A target band gap sought across crystals that contain sulfur

This entry documents a search among 14 crystals that contain sulfur for a band gap of 1.9 eV (tolerance 0.1 eV), evaluating candidates individually with PBE in VASP. Structural relaxation was carried out separately, with r2SCAN, before the properties were computed.

Listed below is the mean atomic mass of each candidate, which is known beforehand.

```
candidate         mean atomic mass (u)
Hf2Sn2SeS7 (Cm)                   74.8
Hg6TeSe3S2 (P2)                  136.0
NaMgAlS3 (C2/c)                   28.4
Hg2SnPbS4 (Cmmm)                 106.9
CuPtTeS (I-4m2)                  104.6
MgCd2S3 (Cmc2_1)                  57.6
Cd3SnS4 (Pm-3m)                   73.0
Cd3GeS4 (R3m)                     67.3
HgTe4S (Pmmn)                    123.8
Pb6TeSe3S2 (P2)                  139.3
BaNa2S2 (P-3m1)                   49.5
MgCdSeS (P3m1)                    61.9
CsAgMoS4 (F-43m)                  66.4
CsHgMoS4 (F-43m)                  79.7
```

Among crystals that contain sulfur, a higher mean atomic mass has mostly gone with a smaller band gap in earlier results, and the search uses this as a guide.

1. For HgTe4S, the first crystal calculated, the band gap is 0.0 eV.
2. Since the result is below target, MgCdSeS is chosen for its lower mean atomic mass of 61.9 u. It gives 1.7 eV.
3. On a straight line through the last two points, the target corresponds to a mean atomic mass of approximately 54.6 u. The nearest remaining crystal, MgCd2S3 (57.6 u), gives 1.8 eV.

The search therefore ends with this crystal, having required three runs in total.